It was to be found which of 12 crystals that contain selenium reaches a band gap of 0.719 eV, within 0.040 eV. For this, the candidates were calculated one at a time with WC, using ABINIT. Before these calculations, the structures were relaxed with r2SCAN.

Known values of the mean atomic mass for all candidates are listed below.

| candidate | mean atomic mass (u) |
|---|---|
| Hg4Se3S (P3m1) | 133.9 |
| ZnCu2SiSeS3 (Cm) | 49.5 |
| TlCuSeS (Pmm2) | 94.7 |
| GeBi2Te2Se2 (R-3m) | 129.1 |
| InCuSe2 (P-4m2) | 84.1 |
| HgPbSe2 (P3m1) | 141.4 |
| BaTiSe3 (cubic perovskite) | 84.4 |
| AlCuSeS (Pmm2) | 50.4 |
| Cd5TeSe2S2 (I-4m2) | 91.2 |
| BeCu2SiSeS3 (Cm) | 42.4 |
| ScCuSeS (Pmm2) | 54.9 |
| GeSb2Te2Se2 (R-3m) | 104.2 |

The candidates were chosen with the help of earlier results for crystals that contain selenium, in which a higher mean atomic mass mostly goes together with a smaller band gap.

A value of 0.000 eV was obtained for GeBi2Te2Se2, the first candidate. Too low, so the search moved to a lower mean atomic mass, choosing InCuSe2 at 84.1 u. It gave 0.000 eV. To bring the result up, BeCu2SiSeS3 was taken next, as its mean atomic mass of 42.4 u is lower. It gave 1.207 eV. From a straight line through the last two results, a mean atomic mass of about 59.3 u would be needed. ScCuSeS, with 54.9 u, is the closest of those left and gave 1.115 eV. The search has been stopped without a match. From the results so far and the rule that guided the search, the wanted crystal should have a mean atomic mass between 54.9 u and 84.1 u, but none of the untried candidates falls in that range. The closest result was that of ScCuSeS, with 1.115 eV.